The aim is to find the strain along [100] under uniaxial stress at which ScAl3Ga4N8 (Pm) has a band gap of 3.732 eV, within 0.007 eV. The band gap is calculated with mBJ in VASP. All calculations start from structures relaxed earlier with r2SCAN. Runs are possible only at the following settings: -3, -2, -1 and 0 %.

The search starts at -1 %, which gives 3.780 eV.

Since the value is too high and its dependence on the setting is not yet known, a second run is made at -3 %. It gives 3.679 eV.

Fitting a straight line to the last two results puts the target near -2.0 %. The run is made at -2 %, the nearest available setting, and gives 3.731 eV.

This meets the target of 3.732 eV within the tolerance, and the search is complete after three runs.